# Choice of the biaxial strain in the (001) plane for a wanted maximum atomic spin moment in Ta3VO8 (P2/m)

The biaxial strain in the (001) plane is sought at which the maximum atomic spin moment of Ta3VO8 (P2/m) reaches 1.98 μB, within 0.01 μB. This is answered by calculations with PBE in VASP 6.6.1. No settings other than -2, -1, 0, +1 and +2 % can be used for the runs.

First, 0 % is tried. It gives 2.02 μB.

Too high a value is obtained. One run does not show the direction. A second run is therefore made at -1 %, with 1.98 μB.

The result is close enough to 1.98 μB, and the search is complete.